Finding the biaxial strain in the (11-20) plane that gives ZnO (wurtzite) a chosen density

The aim here is a density of 5.49 g/cm³ for ZnO (wurtzite), to within 0.01 g/cm³, by adjusting the biaxial strain in the (11-20) plane. Each trial is a calculation with PBE in VASP. Only the following settings can be computed: -1, 0, +1 and +2 %.

At +1 %, the starting point, the result is 5.39 g/cm³. With the current result too low, physics offers a clear hint: stretching a crystal usually lowers its density. Following that hint, the search moves to 0 %, which gives 5.44 g/cm³. If the result changed in a straight line, the target would lie at about -1.0 %. The run at -1 %, the nearest available setting, gives 5.49 g/cm³. This is close enough to the target of 5.49 g/cm³, so the search stops after three runs.